To find the crystal among 10 crystals that contain gallium whose effective electron mass is 0.183 mₑ, within 0.020 mₑ, the candidates were calculated one by one with SIESTA 5.4.2 at the PBE level.

The band gap of each candidate is already known from earlier calculations and is listed in the table below.

```
candidate     structure  band gap (eV)
Mg2GaCuS4         I-42m           1.58
Al2GaIn2P5           C2           1.69
Ga3AlN4             R3m           1.97
GaInCdSe4           I-4           1.10
YGaO3              R-3c           3.64
Al2Ga2GeO8         C2/m           2.70
Zn2AlGa2InO8       C2/m           2.05
Y2AlGaO6          P-6m2           2.70
La2ScGaO6         Fm-3m           3.14
ScAlGaN3           P3m1           1.37
```

Previous results for crystals that contain gallium reveal a tendency for a larger band gap to accompany a larger effective electron mass, and the candidates were chosen with this in mind.

Starting with Zn2AlGa2InO8, the effective electron mass comes out as 0.226 mₑ.

As this is too high, a crystal with a smaller band gap was needed, so Ga3AlN4 (band gap of 1.97 eV) came next and gave 0.174 mₑ.

That is within the tolerance, which identifies this crystal as the one being searched for.